Screening of films with (11-20) faces that contain iodine by ionisation energy

The question addressed was which of 8 films with (11-20) faces that contain iodine would have an ionisation energy of 6.11 eV with a tolerance of 0.09 eV. Calculations with HSE06@PBE in GPAW 26.7.0 were performed on one candidate at a time. These calculations were performed on structures relaxed in advance with PBEsol. Values of the band gap for each candidate were available from earlier calculations and are listed in the following table.

```
candidate        crystal structure   film  band gap (eV)
KSr2AsI2(11-20)              P-6m2  4.5 Å            1.8
Mg2AsI(11-20)                 P3m1  4.1 Å            2.1
Zn2AsI(11-20)                 P3m1  6.2 Å            2.5
Cd2PI(11-20)                   R3m  4.3 Å            3.0
Ag2IBr(11-20)                  R3m  4.5 Å            3.2
BaSrPI(11-20)                  R3m  4.6 Å            2.0
Zn2PI(11-20)                   R3m  8.1 Å            2.9
Ca2IN(11-20)                  R-3m  3.8 Å            2.3
```

The choice of candidates was guided by earlier results for films with (11-20) faces that contain iodine, in which the ionisation energy was mostly higher where the band gap was larger.

Zn2PI(11-20) was calculated first, and its ionisation energy was found to be 6.01 eV. Being too low, the result led to the choice of Cd2PI(11-20), a crystal with a larger band gap of 3.0 eV, which yielded 6.17 eV. The crystal was therefore the one sought, and the search concluded.